# Dependence of the minimum direct gap of AlBN2 (P3m1) on pressure

Question: at which pressure does the minimum direct gap of AlBN2 (P3m1) reach 5.38 eV, within 0.01 eV? The answer is obtained from LDA calculations in VASP. Calculations are available only at 0, 2, 4 and 8 GPa.

At 0 GPa, the calculation yields 5.31 eV. The value from the first run, taken at the outermost setting, was too low. This left one side of the range open, and 4 GPa was tried next, with the result 5.41 eV.

A straight line through the last two runs reaches the target at about 2.8 GPa. The nearest available setting is 2 GPa, which gives 5.38 eV. This satisfies the tolerance for the target value 5.38 eV, and the search ends after three runs.

Runs are tabulated below in the sequence in which they were performed.

```
pressure (GPa)  minimum direct gap (eV)
0                                  5.31
4                                  5.41
2                                  5.38
```